For TiPtGe (half-Heusler), a lattice parameter a of 5.789 Å is targeted, with a tolerance of 0.010 Å. The pressure is varied, and each setting is calculated with LDA in GPAW 26.7.0. Runs could be carried out at 0, 3, 6 and 12 GPa and at no other setting.

The search begins at 0 GPa, which gives 5.872 Å. The value obtained so far was too high. It is known that pressure usually shortens the lattice parameters. The next run therefore used 3 GPa, on the side this points to. It gave 5.841 Å.

A linear estimate from the last two results points to about 8.0 GPa. The run at 6 GPa, the closest available setting, gives 5.811 Å. The target has not yet been reached in this direction. Continuing to 12 GPa gives 5.758 Å. The settings 6 GPa and 12 GPa are adjacent in the available range. The target, 5.789 Å, falls between their results. Neither result is within the tolerance, so no setting meets the target. The nearest result comes from 6 GPa and is 5.811 Å. Linear interpolation between the two places the target at about 8.5 GPa.